The question is at which strain along [001] under uniaxial stress the volume per atom of ZnCdO2 (P4/mmm) reaches 11.579 Å³, within 0.007 Å³. We answer it with PBEsol calculations in the unnamed plane-wave code. We can only run the calculation at a fixed set of settings, namely 0, +1.2, +2.4 and +3.6 %.

We start at 0 % and get 11.492 Å³. The value so far is too low. We know that stretching a crystal usually gives it more volume, so the next setting should lie on the side that corrects this. That points to +2.4 %, which gives 11.578 Å³. This result is within the tolerance, which ends the search.